**Which of the crystals of space group Pbcn has the wanted band gap?**

Out of 9 crystals of space group Pbcn, we wanted the one whose band gap is 2.389 eV, give or take 0.200 eV. Each candidate was calculated in turn with PBEsol, using VASP 6.6.1.

Earlier calculations give the formation energy for every candidate, listed here:

| candidate | formation energy (eV/atom) |
|---|---|
| LaSbO4 | -2.47 |
| Ga2O3 | -1.91 |
| Ta2C | -0.62 |
| VS2 | -0.89 |
| LiInF4 | -2.68 |
| W2C | -0.09 |
| MgH2 | -0.21 |
| SiO2 | -2.77 |
| ZnTe2O5 | -1.21 |

The choice is guided by earlier results for crystals of space group Pbcn: in those, a higher formation energy mostly came with a smaller band gap.

The first candidate is LaSbO4, and its band gap comes out at 3.077 eV. This is more than the target, which points toward a higher formation energy. Ga2O3, with -1.91 eV/atom, gives 2.411 eV. This crystal is the answer, since its result is within the tolerance of the target.